I am looking for the biaxial strain in the (010) plane at which the mean nearest-neighbour distance of GaInAsP (Cm) comes to 2.432 Å (within 0.002 Å), using WC in SIESTA. I can only run calculations at the following settings: -3, -2, -1 and 0 %.

My first calculation was at 0 %. The result is 2.459 Å. The value so far was too high. Since stretching a crystal usually moves its atoms apart, I moved to −1 %, on the side this points to, and obtained 2.446 Å. Drawing a straight line through the last two results, I estimate the target at roughly −2.1 %. I ran the closest available setting, −2 %, and got 2.432 Å. With that, the target of 2.432 Å is met within the tolerance, after three runs in total.